Goal: a density of 8.9 g/cm³, within 0.2 g/cm³, among 13 crystals that contain lanthanum. Candidates are run singly with MACE-MPA-0 in MACE 0.3.16.

Candidates and their mean atomic mass, known beforehand:

| candidate | mean atomic mass (u) |
|---|---|
| LaLuSc2O6 (R3) | 50.0 |
| NaLaSn2O6 (C2/m) | 49.5 |
| La2CdSi (Amm2) | 104.6 |
| LaTiAl2O6 (P-3m1) | 33.7 |
| LaSc2AlO6 (Pmn2_1) | 35.2 |
| LaYCu2Sb4 (P4mm) | 105.2 |
| LaAu2Sn (Heusler) | 162.9 |
| LaZnTl (P6_3/mmc) | 136.2 |
| LaGaO3 (Pnma) | 51.3 |
| LaHO (P4/nmm) | 52.0 |
| LaZnPO (R-3m) | 62.8 |
| LaGd3O6 (P3m1) | 70.7 |
| La2Te2BrCl (Pmc2_1) | 108.1 |

The choice is guided by earlier results for crystals that contain lanthanum: where the mean atomic mass is higher, the density is mostly higher as well. LaGd3O6 is calculated first and gives 7.8 g/cm³. The value is too low. La2CdSi, whose mean atomic mass is higher at 104.6 u, gives 6.0 g/cm³. La2CdSi does not follow the rule of thumb. Its result moved away from the target, so mean atomic mass alone does not decide. LaAu2Sn follows, chosen for its higher mean atomic mass of 162.9 u. Result: 11.3 g/cm³. From a straight line through the last two points, the target lies at a mean atomic mass of roughly 136.5 u. LaZnTl, with 136.2 u, comes closest and gives 8.8 g/cm³. The target is met within the tolerance, and this crystal ends the search.